**Finding the biaxial strain in its plane that gives WTeS (single layer) a chosen mean nearest-neighbour distance**

At what biaxial strain in its plane is the mean nearest-neighbour distance of WTeS (single layer) equal to 2.519 Å, within 0.001 Å? PBEsol calculations in Quantum ESPRESSO give the answer. The search is limited to -1, -0.5, 0, +0.5 and +1 %, as runs at other settings are not possible.

The first run, at 0 %, gives 2.517 Å.

So far the result is too low. Because stretching a crystal usually moves its atoms apart, the search moves to +0.5 %, which gives 2.520 Å.

The result lies within the tolerance, so no further run is needed.